This search varies the biaxial strain in the (001) plane for Ta2NbWO8 (Imm2) until its mean nearest-neighbour distance comes within 0.0020 Å of 1.9752 Å. Each run uses PET-MAD-S 1.6 in UPET. Runs are possible only at -1.6, -0.8, 0, +0.8 and +1.6 %.

At 0 %, the first result is 1.9925 Å. Because stretching a crystal usually moves its atoms apart, a value that is too high calls for a step toward -0.8 %. That run yields 1.9830 Å. A straight line through the last two results puts the target at roughly -1.46 %. At -1.6 %, the nearest setting available, the value is 1.9740 Å. This meets the target of 1.9752 Å within the tolerance, and the search stops.